Using PBEsol in VASP, runs at several settings of biaxial strain in the (001) plane are made until the density of GaAs (zinc blende) lies within 0.010 g/cm³ of 5.334 g/cm³. Results can be obtained for -3, -2, -1 and 0 %, and for no other settings.

Starting at 0 %, the result is 5.296 g/cm³.

Here the value is too low. It is known that stretching a crystal usually lowers its density, so -1 % is chosen next. The run gives 5.356 g/cm³. Conclusion: no setting meets the target. -1 % and 0 % are neighbours, and the target of 5.334 g/cm³ falls between their results without either coming within the tolerance. Closest is -1 % at 5.356 g/cm³, and linear interpolation puts the target near -0.6 %.